A screen of crystals of three elements for a chosen mean nearest-neighbour distance

Which of 13 crystals of three elements has a mean nearest-neighbour distance of 2.555 Å, within 0.050 Å? We calculate the mean nearest-neighbour distance one candidate at a time with PBE in VASP.

Known values of mean atomic mass for all candidates:

\begin{tabular}{lrr}
\hline
candidate & structure & mean atomic mass (u) \\
\hline
Co2NiIr & P4/mmm & 92.2 \\
ZrSiN2 & P4/mmm & 36.8 \\
Al7InN8 & Cmmm & 26.0 \\
RbAg3O2 & P-3m1 & 73.5 \\
Al3As2N & I-4m2 & 40.8 \\
Mg14SiSb & Amm2 & 30.6 \\
Pd12Sn3Sb & Pmm2 & 109.7 \\
Ta2Co9W & P-3m1 & 89.7 \\
LaAgTe2 & R-3m & 125.5 \\
Ta3Cr3C4 & P3m1 & 74.7 \\
SiCO4 & P-3m1 & 17.3 \\
K2TiCl6 & Fm-3m & 37.6 \\
Re2MoO9 & Cmmm & 51.0 \\
\hline
\end{tabular}

Among crystals of three elements, a higher mean atomic mass has mostly gone with a larger mean nearest-neighbour distance in earlier results, and the search uses this as a guide.

Starting from Ta3Cr3C4, the calculated mean nearest-neighbour distance is 2.096 Å. The value lies below the target. Next is Pd12Sn3Sb, whose mean atomic mass of 109.7 u is higher, and it gives 2.810 Å. The linear estimate from the last two results is a mean atomic mass of about 97.2 u. Co2NiIr, with 92.2 u, is nearest among those left and gives 2.523 Å. With this result, the crystal that was looked for is found after three runs.